This search looks among 11 crystals of four elements for one whose formation energy is -0.239 eV/atom within 0.040 eV/atom, calculating candidates one by one with PET-OMAD-S in UPET.

The volume per atom of each candidate is known from earlier calculations and is listed in the following table.

\begin{tabular}{lrr}
\hline
candidate & structure & volume per atom (Å³) \\
\hline
Al2Ga3In5Sb10 & Pm & 31.6 \\
AlInBiAs & Pmm2 & 29.8 \\
ZrTaW2Si8 & C222 & 14.2 \\
Sc3InBN5 & I4mm & 10.9 \\
YSc2Ga2N5 & I-4m2 & 13.6 \\
InCdSbS4 & I-4 & 26.4 \\
Mg2PbPBr3 & P4/mmm & 26.0 \\
YAlGaN3 & P3m1 & 10.6 \\
TaMoCN & P4/mmm & 10.4 \\
VW3Si7Ge & I4mm & 13.4 \\
MgAgHgSn & F-43m & 20.9 \\
\hline
\end{tabular}

The choice of candidates was guided by earlier results for crystals of four elements, in which a larger volume per atom mostly came with a higher formation energy.

1. For the first candidate, Sc3InBN5, the calculation gives -0.897 eV/atom.
2. With the result too low, the search moves to InCdSbS4, whose volume per atom of 26.4 Å³ is larger, and obtains -0.330 eV/atom.
3. The straight line through the last two points reaches the target at a volume per atom near 28.9 Å³, and AlInBiAs, whose volume per atom of 29.8 Å³ is closest among those left, yields -0.062 eV/atom.

The guiding rule, applied to the results gathered so far, narrows the volume per atom of the wanted crystal to the range from 26.4 Å³ to 29.8 Å³. None of the candidates left to try falls within it, so the screening stops short of its aim, the nearest value being the -0.330 eV/atom found for InCdSbS4.